## Finding the biaxial strain in the (0001) plane that gives NiTe (NiAs type) a chosen volume per atom

Suppose we need the volume per atom of NiTe (NiAs type) to be 17.51 Å³, within 0.01 Å³. We find the biaxial strain in the (0001) plane that achieves this by calculating with PBEsol in VASP at one setting after another. The available settings are -1.5, -1, -0.5 and 0 %. Any answer therefore has to be one of these values.

We begin at 0 % and obtain 17.70 Å³.

The result so far is too high. Since stretching a crystal usually gives it more volume, the next setting should lie on the side that corrects this, so we ran -1 %, which gave 17.51 Å³. This meets the target within the tolerance, and the search stops here. All together, two runs were made.